### Finding a crystal with a given band gap among crystals of space group P-4m2

This section searches 9 crystals of space group P-4m2 for one with a band gap of 0.38 eV, to within 0.05 eV. Candidates are calculated one at a time with WC in FLEUR. Structural relaxation had been carried out with r2SCAN before the properties were calculated.

For all candidates the mean atomic mass is available in advance, as shown below.

| candidate | mean atomic mass (u) |
|---|---|
| SiGe2Pb | 95.14 |
| SiSnC2 | 42.70 |
| GaInAs2 | 83.60 |
| Ga2BiSb | 117.55 |
| ZnHgS2 | 82.52 |
| GaBN2 | 27.14 |
| CaZnO2 | 34.36 |
| Ti2PdPtGe2 | 90.42 |
| Fe3Ni3Pt2 | 91.72 |

Earlier results suggest a useful rule for crystals of space group P-4m2: where the mean atomic mass is higher, the band gap is mostly smaller. The search followed this rule in choosing candidates.

1. Starting with SiGe2Pb, the calculated band gap is 0.00 eV.
2. As this is below the target, the next candidate is GaInAs2, whose mean atomic mass of 83.60 u is lower. Its calculation yields 0.00 eV.
3. Since the result lies below the target, the next candidate should have a lower mean atomic mass. This is ZnHgS2, with 82.52 u, and its calculation gives 0.39 eV.

Since this lies within the tolerance, the crystal in question is the one sought, and the search stops after three runs.